Locating a desired value of transverse speed of sound among crystals of four elements

Among 11 crystals of four elements, a crystal with a transverse speed of sound of 1.456 km/s, within 0.100 km/s, was sought by calculating the transverse speed of sound of one candidate after another with PET-OMAD-S in UPET.

The candidates and their volume per atom, as known from earlier calculations, are set out below.

```
candidate            volume per atom (Å³)
In4B2Sb3P3 (P3m1)                    24.1
BaCaPd4Bi4 (I4/mmm)                  25.4
Zn4Si3GeN8 (P-4)                     10.5
Al2InBiP2 (Cm)                       25.2
Al3Ga3InSb7 (Cm)                     29.6
InB7As3P5 (Cm)                       13.7
Al2In2SbAs3 (Fmm2)                   26.9
Ag2HgSiTe4 (I-42m)                   30.8
Cd2SnPbS4 (Cmmm)                     22.1
TiTaNb2C2 (P3m1)                     13.5
Hf2NbC2N (P3m1)                      11.6
```

Among crystals of four elements, a larger volume per atom has in earlier results mostly gone with a lower transverse speed of sound, which served as a guide in choosing the next candidate.

The initial candidate, Hf2NbC2N, has a calculated transverse speed of sound of 3.773 km/s.

This is too high, so a crystal with a larger volume per atom is taken next: Al2In2SbAs3, with a volume per atom of 26.9 Å³. It gives 2.385 km/s.

Since the value exceeds the target, the next candidate is Ag2HgSiTe4, whose volume per atom is larger at 30.8 Å³. Its result is 1.475 km/s.

This crystal is therefore the one that was sought, and the search ended there.